The density of NiPd2PtSi4 (Pm) as a function of biaxial strain in the (001) plane

We search for the biaxial strain in the (001) plane that brings the density of NiPd2PtSi4 (Pm) to 8.331 g/cm³, with a tolerance of 0.008 g/cm³. Each run uses SevenNet-l3i5 in SevenNet 0.13.0. The choice of settings is limited to -1.5, -0.75, 0, +0.75 and +1.5 %.

The first run, at 0 %, gives 8.293 g/cm³. The value so far is too low. Since stretching a crystal usually lowers its density, the next run uses -1.5 %. It gives 8.377 g/cm³. The last two runs define a line that meets the target near -0.68 %. Running at -0.75 %, the nearest setting, gives 8.335 g/cm³. This meets the target of 8.331 g/cm³ within the tolerance, and the search stops.